**Finding the strain along [1-100] under uniaxial stress that gives Al2CS (R3m) a target transverse strain**

At which strain along [1-100] under uniaxial stress does the transverse strain of Al2CS (R3m) come to 0.22 %, within 0.02 %? To answer this, PBE calculations are run in the unnamed code at several settings. The set of settings for which runs can be carried out is fixed to -1, -0.5, +0.5 and +1 %.

The search starts at +1 %, where the result is -0.22 %.
The next setting follows from the fact that a crystal that is stretched in one direction usually shrinks across it. Since the value so far is too low, the run is made at +0.5 %, and the result is -0.11 %.
A linear estimate from the last two results places the target near -1.00 %. The next run is therefore at -1 %, the closest setting available, and it gives 0.23 %.
The target of 0.22 % is reached at -1 %, where the result is 0.23 %.